The question here is at which share of Hf replaced by Zr the volume per atom of Ba2CaHf3O9 (Amm2) reaches 14.742 Å³, within 0.030 Å³. We answer it with SevenNet-l3i5 calculations in SevenNet. Keep in mind that runs are possible only at 0, 33.3, 66.7 and 100 %, and at no other setting.

The first run is at 100 %, and it gives 15.165 Å³.

Starting at the edge of the available settings gave a value above what we want. Nothing lies past that edge, so the search can only continue inward, with 66.7 %. That run gives 14.948 Å³.

From the last two runs, a linear estimate says about 35 %. We go to 33.3 %, as close as we can get, and the result is 14.733 Å³.

That is within the tolerance of the target, so the search ends here.

Every run mentioned so far appears in the table below, earliest first.

| share replaced (%) | volume per atom (Å³) |
|---|---|
| 100 | 15.165 |
| 66.7 | 14.948 |
| 33.3 | 14.733 |